# Search among crystals of three elements for a target minimum direct gap

Goal: find which of 12 crystals of three elements has a minimum direct gap of 4.49 eV, within 0.08 eV. Candidates are calculated one at a time with LDA in ABINIT.

Earlier calculations give the following formation energy for the candidates:

```
candidate                  formation energy (eV/atom)
Al4SbAs3 (I-42m)                               -0.379
CaSnO3 (cubic perovskite)                      -2.400
HfSeS (P3m1)                                   -1.535
HfGeO4 (Cmmm)                                  -2.927
MgZnSe2 (P3m1)                                 -0.929
ZrSeS (P3m1)                                   -1.519
Zn2HgS3 (P3m1)                                 -0.654
RbLiO (P6_3/mmc)                               -1.538
ZrCoBi (half-Heusler)                          -0.545
SrWO4 (I4_1/a)                                 -3.001
MgZnO2 (R3m)                                   -2.301
MgBeSe2 (P3m1)                                 -0.927
```

In earlier results for crystals of three elements, the minimum direct gap is mostly smaller where the formation energy is higher. This is used to pick candidates.

Starting with HfSeS, we obtain a minimum direct gap of 1.43 eV. Too low. We move to a lower formation energy and take HfGeO4 (-2.927 eV/atom), which gives 1.72 eV. The value falls short, so we choose a lower formation energy. SrWO4, with -3.001 eV/atom, gives 4.47 eV. This crystal is therefore the one looked for. Search complete after three runs.